Among 10 crystals that contain hafnium I want to find one with a band gap of 3.565 eV, within 0.200 eV. The band gap is computed with r2SCAN in VASP for one candidate after another. Before these calculations, the structures had been relaxed with another method, namely PBEsol.

For every candidate the mean atomic mass is known in advance, as the following table shows.

```
candidate  structure  mean atomic mass (u)
Hf3Nb2WN6       Cmmm                    82
HfSiCO6           P1                    35
Ba2HfTiO6       P4mm                    60
HfTiO4        I4_1/a                    48
HfO2          rutile                    70
HfGeO4       P-42_1m                    53
HfMo2N3        P-3m1                    69
Hf4SiC          Imma                   126
LaYHf2O7        Imma                    63
Cs2HfVBr6      P-3m1                    97
```

Within crystals that contain hafnium, earlier results point to a trend: the mean atomic mass and the band gap mostly move in opposite directions. I choose the next candidate with this in mind.

My first choice is Hf4SiC, with a result of 0.000 eV. The value falls short, so I look for a lower mean atomic mass and pick Hf3Nb2WN6, at 82 u. Its result is 0.000 eV. The result is too low. The next candidate should have a lower mean atomic mass, so I take HfSiCO6, with 35 u, and obtain 5.284 eV. Drawing a straight line through the two latest points, I expect the target at a mean atomic mass of about 50 u. I take HfTiO4, at 48 u, the nearest one left, and obtain 3.612 eV. The result for HfTiO4 is 3.612 eV, which meets the target of 3.565 eV after four runs.